This section determines the biaxial strain in the (010) plane at which Al3Ga2InP6 (Pm) attains a band gap of 1.388 eV, with a tolerance of 0.005 eV. All runs use PBEsol+D3 in GPAW. A separate relaxation with PBEsol supplied the crystal structures. The settings open to calculation are 0, +0.5, +1 and +1.5 %.

Starting at 0 %, we obtain 1.398 eV. The opening run sat at one end of the range of settings. Its value is too high. This leaves only the settings on one side. The search continues with +1 %, which yields 1.335 eV.

The target lies between the results at 0 % and +1 %. The next run is therefore at +0.5 %, between the two, and gives 1.371 eV. The settings 0 % and +0.5 % are neighbours in the list of those available. The target of 1.388 eV lies between their results. Neither result falls within the tolerance. The closer of the two is 0 %, with 1.398 eV. A straight line between the two results reaches the target at about +0.19 %.